A survey of crystals that contain magnesium for a chosen volume per atom

The question here is which of 11 crystals that contain magnesium has a volume per atom of 33.52 Å³, within 0.70 Å³, with the volume per atom calculated for one candidate at a time at the PET-OMAD-S level in UPET.

Listed below is the known mean atomic mass of each candidate crystal.

\begin{tabular}{lr}
\hline
candidate & mean atomic mass (u) \\
\hline
MgCdTe2 (P-4m2) & 98.0 \\
Mg3Zn2O5 (C2/m) & 28.4 \\
LaY4Mg5 (P4/mmm) & 61.6 \\
MgSe2 (P6\_3/mmc) & 60.7 \\
MgHgTe2 (R3m) & 120.0 \\
Mg4PCl5 (P-62m) & 30.5 \\
MgZn2 (cubic Laves) & 51.7 \\
MgInTe2I (P2/m) & 104.2 \\
Mg5TeSe2S2 (Cm) & 47.1 \\
Mg4AuRh3 (Im-3m) & 75.4 \\
MgTe (P6\_3/mmc) & 76.0 \\
\hline
\end{tabular}

For crystals that contain magnesium, earlier results show that the mean atomic mass and the volume per atom mostly rise together, with a higher mean atomic mass usually coinciding with a larger volume per atom, and the search made use of this.

The search starts with Mg5TeSe2S2, for which the calculation gives 20.22 Å³.

Since the target is undershot, the next candidate is MgCdTe2, whose mean atomic mass is higher at 98.0 u, and it returns 33.78 Å³.

This crystal is therefore the one that was sought, and the search ended there.